It is to be determined at which pressure the volume per atom of NaLaTi2O6 (I-42m) reaches 11.31 Å³, within 0.02 Å³. This is answered by calculations with MACE-MPA-0 in MACE. No setting other than 0, 2, 4 and 8 GPa can be used in a run.

The initial setting is 0 GPa, for which the calculation gives 11.80 Å³.
Because pressure lowers the volume per atom and the current value is too high, 4 GPa is chosen for the next run. It yields 11.55 Å³.
A linear estimate places the target at about 7.8 GPa. Since 8 GPa is the nearest setting available, the next run is made there, with a result of 11.31 Å³.
This result is accepted as within the tolerance, and the search is concluded.

For reference, all runs are tabulated below in order of execution.

```
pressure (GPa)  volume per atom (Å³)
0                              11.80
4                              11.55
8                              11.31
```